Steering LiTaO3 (C2/c) towards a target band gap through the biaxial strain in the (100) plane

Calculations with PBE0@PBE, run in GPAW, are used to find the biaxial strain in the (100) plane that brings the band gap of LiTaO3 (C2/c) to 6.682 eV, allowing 0.008 eV either way. The crystal structures had already been relaxed with PBE before these calculations were made. Only certain settings are open to the calculations here, namely -3, -2, -1 and 0 %.

We begin at 0 %, which yields 6.758 eV.

The search began at an extreme setting, and the result came out too high. That leaves settings on one side only. Trying -1 % next gives 6.737 eV.

On a straight line through the last two points, the target falls at about -3.6 %. The closest setting we can use is -3 %, and it yields 6.669 eV.

Because the target falls between the results for -3 % and -1 %, the next setting is -2 %, which lies between them. It gives 6.707 eV.

The search ends without a match. The target of 6.682 eV lies between the results for -3 % and -2 %, which are neighbouring settings, but neither comes within the tolerance. The closer of the two is -3 %, at 6.669 eV, and a straight line between the two results would reach the target at about -2.7 %.